Target Fermi velocity for Pt2Si (I4/mmm): a scan over strain along [100] under uniaxial stress

The target is a Fermi velocity of 10.211 ×10⁵ m/s for Pt2Si (I4/mmm), with a tolerance of 0.050 ×10⁵ m/s. The setting varied is the strain along [100] under uniaxial stress. Each run uses PBEsol in VASP 6.6.1. Only the settings 0, +1.2, +2.4 and +3.6 % were available for the runs.

The first run, at +2.4 %, gives 9.848 ×10⁵ m/s. The target is higher than this. A second point at +1.2 % is taken to find the direction. It returns 10.224 ×10⁵ m/s. The result is within the tolerance. No further runs are needed.